## Selection among crystals of space group P2/m by formation energy

Which of 14 crystals of space group P2/m has a formation energy of -1.90 eV/atom, within 0.09 eV/atom? Candidates were calculated one after another with PBEsol in VASP 6.6.1.

The mean nearest-neighbour distance of each candidate, known from earlier calculations, is listed in the following table.

```
candidate   mean nearest-neighbour distance (Å)
ZrSiGe2O8                                 1.874
HfGe3O8                                   1.915
Nb2PNO                                    2.162
Sc4Sb2AsP                                 2.727
Cu2AgRh                                   2.632
MgAgHBr2                                  2.381
SnPbPBr                                   2.908
MnReS4                                    2.248
Cr3WSb4                                   2.688
CoPt                                      2.567
Ta3Mo                                     2.773
Ti2RuMo                                   2.582
VMoTe4                                    2.677
Ir2RuMoSi8                                2.463
```

Guided by earlier results for crystals of space group P2/m, candidates were chosen on the basis that a larger mean nearest-neighbour distance mostly goes with a higher formation energy among them. For Cr3WSb4, the first candidate, the calculated formation energy is 0.28 eV/atom. With the value above the target, we turned to ZrSiGe2O8, whose mean nearest-neighbour distance is smaller at 1.874 Å, giving -2.38 eV/atom. Following the linear estimate of about 2.021 Å for the mean nearest-neighbour distance, the next candidate was HfGe3O8 (1.915 Å), which yields -2.21 eV/atom. Next, Nb2PNO was chosen for its larger mean nearest-neighbour distance of 2.162 Å, since the previous value was too low. It yields -1.08 eV/atom. With the results in hand and the search rule applied, the wanted crystal is expected to have a mean nearest-neighbour distance between 1.915 Å and 2.162 Å. Among the candidates not yet tried, none lies in that range, and the search therefore ends here. The closest value was found for HfGe3O8, namely -2.21 eV/atom.